This search finds the biaxial strain in the (001) plane for which TiSiO4 (Cmmm) reaches a mean nearest-neighbour distance of 1.786 Å, with a tolerance of 0.002 Å. Runs use LDA in VASP. Only the following settings are available for runs: -3, -1.5, 0, +1.5 and +3 %.

Starting at 0 % gives 1.813 Å. The value is too high. Since stretching a crystal usually moves its atoms apart, the next run uses -3 %, which gives 1.786 Å. The result lies within the tolerance, and no further runs are needed.